The task in this entry is to find the pressure at which the mean nearest-neighbour distance of Ta3AlCo8 (R3m) comes to 2.4333 Å, with a tolerance of 0.0020 Å. I use PBE in GPAW. Only the settings 0, 5, 10 and 15 GPa are open to calculation.

Beginning with 0 GPa, I get 2.4808 Å. I next try 5 GPa, because the current value is too high and pressure usually brings the atoms closer together. The run gives 2.4633 Å. A linear estimate from the last two runs puts the target near 13.6 GPa. I run at 15 GPa, the closest available setting, and get 2.4330 Å. This meets the target of 2.4333 Å within the tolerance, so no further run is needed.